# Finding a target shear modulus among crystals of space group Cmmm

Calculations with SevenNet-l3i5 in SevenNet are used to identify which of 9 crystals of space group Cmmm has a shear modulus of 25 GPa, to within 4 GPa. They are done one candidate at a time.

For each candidate, the volume per atom has already been calculated. These values are collected in the following table.

| candidate | volume per atom (Å³) |
|---|---|
| CaCdF4 | 16.2 |
| Co3IrSi8 | 13.4 |
| Al8CoCuRh2Ru4 | 13.4 |
| In4SbAs3 | 25.1 |
| HfSiO4 | 10.3 |
| Na6BrCl5 | 23.8 |
| GeTeO4 | 12.1 |
| YNbO4 | 13.8 |
| CoWMoB2 | 10.5 |

For crystals of space group Cmmm, earlier results indicate that a larger volume per atom mostly goes with a lower shear modulus, and the choice of candidates is guided by this. We begin with HfSiO4, which gives 128 GPa. The value is above the target, which points to a larger volume per atom. Accordingly, Na6BrCl5 (volume per atom 23.8 Å³) is calculated and gives 13 GPa. Since the value lies below the target, CaCdF4 follows, with its smaller volume per atom of 16.2 Å³. It yields 22 GPa. This crystal is therefore the one that was sought, and the search ends here.